Calculations with r2SCAN in the unnamed plane-wave code were used to find the pressure at which Ni3Si (Cu3Au type) has a density of 8.307 g/cm³, within 0.020 g/cm³. The answer has to be looked for among 0, 1.5, 3 and 6 GPa, since runs are possible at these settings only.

First, a run at 0 GPa was made, giving 8.152 g/cm³. Because the result so far was too low and pressure raises the density, 3 GPa was chosen next. It gave 8.252 g/cm³. From a straight line through the last two runs, the target is expected at about 4.6 GPa. The closest available setting is 6 GPa, and it gave 8.347 g/cm³. No setting was found that meets the tolerance. The target of 8.307 g/cm³ lies between the results for the neighbouring settings 3 GPa and 6 GPa, but neither is close enough. The closest is 6 GPa, with 8.347 g/cm³. A straight line between the two results reaches the target at about 4.7 GPa.

The table below gives every run mentioned above, in the sequence in which it was carried out.

| pressure (GPa) | density (g/cm³) |
|---|---|
| 0 | 8.152 |
| 3 | 8.252 |
| 6 | 8.347 |